The task is to find which of 8 crystals with the cubic perovskite structure that contain oxygen has a maximum atomic spin moment of 2.7 μB, within 0.1 μB. The maximum atomic spin moment is calculated one candidate at a time with PBEsol in FLEUR. The crystal structures themselves had been relaxed beforehand with a different method, r2SCAN.

From earlier calculations, the density of states near the Fermi level of each candidate is already known:

```
candidate  DOS within 0.2 eV of the Fermi level (states/eV per atom)
SrRuO3                                                           0.6
BaFeO3                                                           0.2
LaMnO3                                                           0.2
CrPbO3                                                           0.6
RuBiO3                                                           0.7
LaFeO3                                                           0.5
BaRuO3                                                           0.6
BiFeO3                                                           0.5
```

Among crystals with the cubic perovskite structure that contain oxygen, a higher density of states near the Fermi level has mostly gone with a smaller maximum atomic spin moment in earlier results. I used that to guide the choice.

1. The search begins with BaFeO3. Its maximum atomic spin moment is 2.9 μB.
2. The value is too high. Going to a higher density of states near the Fermi level leads to LaFeO3 at 0.5 states/eV per atom, which gives 2.7 μB.

That is close enough to 2.7 μB, so the search stops with this crystal.